**Setting pressure so that GaInO3 (I4/mcm) has the wanted change in volume per atom**

Which pressure gives GaInO3 (I4/mcm) a change in volume per atom of -6.2 %, within 0.2 %? Each run is a PBEsol calculation in VASP 6.6.1. Runs are limited to 3, 6, 9 and 12 GPa.

Initial setting 3 GPa gives -1.9 %.

The first run used a setting at one end of the available range, and its value came out too high. Only settings on one side remain, so the next run uses 6 GPa. It gives -3.5 %.

The last two points put the target near 11.1 GPa on a straight line. Run at 12 GPa, the nearest available, gives -6.3 %.

This is within the tolerance, so the search ends.